At which pressure does the mean nearest-neighbour distance of YGeSbS4 (I-4m2) come to 2.656 Å, within 0.002 Å? We answer this with PBEsol calculations in VASP 6.6.1. Only the following settings can be computed: 0, 1, 2 and 3 GPa.

We start at 0 GPa. The result is 2.682 Å. The value so far is too high. We know that pressure usually brings the atoms closer together. The next setting is therefore 1 GPa. It gives 2.669 Å.

From the last two runs, a straight line gives about 2.0 GPa. We take 2 GPa, the nearest setting. It returns 2.655 Å. The result is close enough to 2.656 Å. No further run is needed.